## Adjusting strain along [0001] under uniaxial stress to reach a target density for Ga5InAs6 (P3m1)

At which strain along [0001] under uniaxial stress does the density of Ga5InAs6 (P3m1) equal 5.333 g/cm³, within 0.005 g/cm³? PBEsol calculations in GPAW 26.7.0 are used to answer this. Runs are available at -3, -2, -1 and 0 % and at no intermediate or further settings.

Starting at 0 %, the calculated value is 5.294 g/cm³. It is known that stretching a crystal usually lowers its density. With the current value too low, this points to -1 % as the next setting. The run gave 5.332 g/cm³. This is within the tolerance, so the search ends after two runs.